Screening crystals that contain gallium for their formation energy

The task here is to find, among 9 crystals that contain gallium, a crystal whose formation energy is -0.3728 eV/atom within 0.0500 eV/atom. Each candidate is calculated in turn with PBEsol in VASP. As a starting point, earlier calculations supply the volume per atom of each candidate, summarised below.

| candidate | volume per atom (Å³) |
|---|---|
| Ga3AsPN (P3m1) | 17.90 |
| V2GaBiO8 (P-1) | 11.46 |
| GaInCu2O4 (C2/m) | 12.31 |
| ScGa2InN4 (Pm) | 12.99 |
| Ga3AsN2 (Cmc2_1) | 14.32 |
| Al2Ga2AsP3 (Fmm2) | 20.89 |
| Sc3GaN4 (Pmmm) | 10.81 |
| VGaSe4 (Cmmm) | 21.51 |
| YSc2Ga3N6 (C2) | 10.94 |

To guide the choice, we rely on earlier results for crystals that contain gallium: in these, a larger volume per atom is mostly found together with a higher formation energy.

1. The first candidate is ScGa2InN4. Its formation energy is -0.7125 eV/atom.
2. Too low. Following the rule of thumb, we move to a larger volume per atom and calculate Ga3AsN2 (14.32 Å³), which gives -0.3629 eV/atom.

This value lies within the tolerance of the target, so this crystal is the one we were looking for.